This section determines the share of C replaced by N at which HfC (rock salt) has a volume per atom of 11.3 Å³, within 0.1 Å³, using LDA in Quantum ESPRESSO. At present, runs can be set up at 0, 25, 50, 75 and 100 % only.

The first run, at 100 %, gives 11.1 Å³. Because the opening run already used the outermost setting and came out too low, the search could move in one direction only. The next run used 50 %, with the result 11.6 Å³. The last two runs, joined by a straight line, point to about 80 %. Taking the nearest setting, 75 %, gives 11.3 Å³. With this, the search is complete after three runs.